Find the biaxial strain in the (001) plane for which the lattice thermal conductivity at 300 K of CaF2 (fluorite) equals 11.77 W/(m K), within 0.10 W/(m K). The calculations use PBEsol and run in VASP 6.6.1. The allowed settings are -1.5, -1, -0.5 and 0 %. We cannot run a calculation at any other setting.

We start at 0 %. The result is 9.67 W/(m K). The first run used a setting at one end of the range, and its value is too low. Only settings on one side remain. The next run uses −1 %. It gives 11.07 W/(m K).

The last two runs define a straight line. On it, the target lies at roughly −1.50 %. The closest setting we can use is −1.5 %, which gives 11.75 W/(m K). This meets the target of 11.77 W/(m K) within the tolerance. The search took three runs.